We determine the share of Si replaced by Sn at which the lattice parameter a of Si3Ge3N8 (C2) reaches 9.7074 Å within 0.0300 Å, using MACE-MPA-0 calculations in MACE 0.3.16. Calculations are available only at the following settings: 0, 33.3, 66.7 and 100 %.

An initial run at 66.7 % gives 10.0638 Å.

The value exceeds the target, and the direction of change is not yet known. A run at 100 % gives 10.1404 Å.

The change was in the wrong direction. Reversing to 0 % gives 9.4445 Å.

A straight line through the last two runs reaches the target at about 38 %. The nearest available setting, 33.3 %, gives 9.7238 Å.

With this result inside the tolerance, the search concludes after four runs.